## Matching a wanted band gap within crystals that contain arsenic

The target is a band gap of 2.061 eV, within 0.090 eV, and the candidates are 12 crystals that contain arsenic. Calculations with HSE06 in VASP are run for one candidate after another. Before these calculations, the structures had been relaxed with a different method, PBE. The following table gives the mean atomic mass of every candidate, which is known in advance.

| candidate | mean atomic mass (u) |
|---|---|
| Al4SbAsP2 (Cm) | 45.82 |
| Li4Mn3FeAs4O16 (Pm) | 28.72 |
| YAs (rock salt) | 81.91 |
| Al4AsP3 (P-4m2) | 34.47 |
| Ga4In4As3P5 (Cm) | 69.86 |
| Al3GaAs2P2 (Pm) | 45.31 |
| Al3In3SbAs3P2 (P31m) | 69.49 |
| Ba3Zn2As4 (C2/m) | 93.60 |
| Al3SbAsP (P3m1) | 51.43 |
| Al2GaAs2P (Imm2) | 50.75 |
| Ga4AsP3 (P-4m2) | 55.84 |
| GaIn4AsP4 (Imm2) | 72.78 |

In earlier results for crystals that contain arsenic, the band gap mostly falls as the mean atomic mass rises, so that a higher mean atomic mass goes with a smaller band gap. The candidates are chosen accordingly.

The first crystal to be calculated is Al4SbAsP2, and the result is 1.486 eV. To bring the value up, the next candidate should have a lower mean atomic mass. The choice is Li4Mn3FeAs4O16, at 28.72 u, which gives 2.492 eV. By a straight line through the two latest results, the target lies near a mean atomic mass of 36.05 u. So next is Al4AsP3, at 34.47 u: 2.102 eV. This value matches 2.061 eV within the tolerance, so this crystal is the one that was looked for.